For Y3Sc3InN7 (R3m), a minimum direct gap of 1.051 eV is wanted, with a tolerance of 0.006 eV. The strain along [0001] under uniaxial stress is changed from run to run, and the minimum direct gap is calculated each time with PBE in Quantum ESPRESSO. The choice of settings is limited, since a run can be set up only at -1.5, 0, +1.5 and +3 %.

The first run is made at 0 %, and a value of 1.008 eV is obtained. This value is too low. From a single run it cannot be told in which direction to go, so a second run is made at −1.5 %. It gives 1.050 eV. The result is close enough to the target, 1.051 eV, and no further runs are needed. In total, two runs were made.